Calculations with PBE, performed in Quantum ESPRESSO, were used to establish at which biaxial strain in the (010) plane the volume per atom of ZrPbS3 (Pnma) came to 23.6 Å³ within a tolerance of 0.1 Å³. Runs were possible only at the following settings: -3.6, -2.4, -1.2 and 0 %.

The first run, at 0 %, gave 25.1 Å³. The current value was too high, and because stretching a crystal usually gives it more volume, the search turned to the side this implied. At −1.2 % the result was 24.6 Å³. Drawing a straight line through the two most recent results gave an estimate of about −3.6 %. At −3.6 %, the nearest setting available, the value was 23.6 Å³. This value satisfied the tolerance set for the target, and the search finished after three runs in total.